At which strain along [111] under uniaxial stress does the uniaxial stress of CaF2 (fluorite) reach 0.65 GPa, within 0.06 GPa? This is answered here by calculations with MACE-MPA-0 in MACE. For reference, the available settings are -1, -0.5, +0.5 and +1 %, and no others.

Starting at -0.5 %, the calculation gives -0.33 GPa. The value so far is too low. Since more stretching needs more tensile stress, the next run moves to +1 %, which gives 0.63 GPa. This falls within the tolerance, so the search is complete.